A screen of crystals that contain oxygen for a chosen minimum direct gap

The task is to find, among 16 crystals that contain oxygen, a crystal with a minimum direct gap of 6.138 eV within 0.200 eV. We calculate one candidate after another with revPBE+D3(BJ), using SIESTA.

The table below lists the known mean atomic mass of each candidate.

| candidate | structure | mean atomic mass (u) |
|---|---|---|
| Mg3ZnO4 | P4/mmm | 25.3 |
| Cs2IBrO6 | Cm | 56.9 |
| Sn3PbO4 | Pmm2 | 78.4 |
| MgSnO2 | P2_1/m | 43.8 |
| ZnPb3O4 | P4mm | 93.9 |
| RbCuO | I4/mmm | 55.0 |
| Na2CO3 | C2/m | 17.7 |
| MgZnO2 | P-6m2 | 30.4 |
| RbIO3 | R3m | 52.1 |
| Cs2O | R-3m | 93.9 |
| SnO2 | rutile | 50.2 |
| Mg2ZnO3 | P-3m1 | 27.0 |
| BeO | wurtzite | 12.5 |
| Li2PNO2 | Cmc2_1 | 15.1 |
| RbClO3 | R3m | 33.8 |
| ZnAu2O4 | I4_1/amd | 74.8 |

To choose the next candidate, I rely on earlier results for crystals that contain oxygen: those with a higher mean atomic mass mostly have a smaller minimum direct gap.

The search opens with Mg2ZnO3, which gives 3.361 eV. The value falls short of the target. We therefore try BeO, which has a lower mean atomic mass of 12.5 u, and obtain 7.616 eV. The last two results suggest, by a straight line, a mean atomic mass of about 17.5 u for the target. Among the candidates left, Na2CO3 (17.7 u) is nearest, and its result is 4.455 eV. We fit a straight line to the last two results and obtain a mean atomic mass of about 14.9 u for the target. The closest remaining candidate, Li2PNO2 with 15.1 u, gives 6.098 eV. The search stops here, after four runs, because this crystal meets the target closely enough.